At which strain along [010] under uniaxial stress does the band gap of Si5GeN8 (Pm) reach 3.849 eV, within 0.030 eV? PBE calculations in VASP are used to find out. Only -1, 0, +1 and +2 % can be used as settings for the runs.

The first run, at 0 %, gives 3.929 eV. With the value too high and only one point so far, the next calculation is placed at −1 %, which yields 4.033 eV. The last two runs, joined by a straight line, point to about +0.8 %. At +1 %, the nearest setting available, the result is 3.801 eV. Neither 0 % nor +1 % gives a result within the tolerance, although the target of 3.849 eV lies between them and no setting exists in between. The best is +1 %, with 3.801 eV. A straight line through both results meets the target at roughly +0.6 %.